For 11 crystals of space group P4/mmm, the formation energy is calculated with SevenNet-l3i5 in SevenNet, candidate by candidate, until one reaches -2.22 eV/atom within 0.09 eV/atom.

Values of the mean nearest-neighbour distance, known from earlier calculations, are available for every candidate:

| candidate | mean nearest-neighbour distance (Å) |
|---|---|
| ZrSn2Pb3O9 | 2.24 |
| MnCrSe2 | 2.67 |
| InAgSe | 2.84 |
| NaZr2BiO6 | 2.24 |
| Ca2ScNbO6 | 2.13 |
| NaLaRu2O6 | 2.12 |
| La2TiRuO6 | 2.12 |
| Mg2SeS | 2.69 |
| Ga2Pt | 2.63 |
| DyBi2O4F | 2.38 |
| BaCaW2S6 | 2.57 |

The choice of candidate follows a trend from earlier results for crystals of space group P4/mmm: where the mean nearest-neighbour distance is larger, the formation energy is mostly higher as well.

The first run, for Ga2Pt, yields a formation energy of -0.40 eV/atom. The result is too high, so the next candidate has a smaller mean nearest-neighbour distance: Ca2ScNbO6, with 2.13 Å. It gives -2.93 eV/atom. The result lies below the target. Next is DyBi2O4F, whose mean nearest-neighbour distance of 2.38 Å is larger, and the calculation gives -2.20 eV/atom. This crystal meets the target of -2.22 eV/atom, found after three runs.